**Looking through films that contain germanium for the right ionisation energy**

Among 14 films that contain germanium, I'm looking for one whose ionisation energy comes to 9.2 eV, within 0.2 eV. Method: HSE03 in VASP 6.6.1, one candidate per run. The geometries used here were relaxed with PBE first. From earlier calculations, the band gap of each candidate is already known:

```
candidate	crystal structure	film	band gap (eV)
SiGeO4(001)	P2/c	4.7 Å	5.17
Sc2GeTe3Se(010)	Imm2	8.8 Å	1.03
GeSnS2(010)	Cm	7.9 Å	1.42
SiGeN2O(010)	Cm	7.5 Å	2.54
GePbSe2(110)	P4/mmm	9.0 Å	0.86
Sc2GeTe4(100)	I-4m2	8.9 Å	0.99
Ge2TeS(010)	Cm	8.1 Å	1.30
SiGe5(010)	Imm2	18.2 Å, H-capped	0.97
Sc2GeTe2Se2(100)	Imm2	5.7 Å	1.13
SiGe(100)	Pmma	9.9 Å, H-capped	1.58
SiGe2(100)	I-4m2	8.0 Å, H-capped	1.72
GeO2(001)	P4_12_12	11.0 Å	3.44
ZnGeP2(110)	I-42d	5.8 Å	0.74
TiGeO4(010)	Cmmm	16.3 Å	2.34
```

Earlier results for films that contain germanium show that those with a larger band gap mostly have a higher ionisation energy as well. That guides which candidate to try. First candidate: Sc2GeTe3Se(010). Its ionisation energy comes out at 4.8 eV. Too low. Going to a larger band gap, I picked GeO2(001) (3.44 eV), which gives 9.2 eV. That matches the target of 9.2 eV, and the search is done after two runs.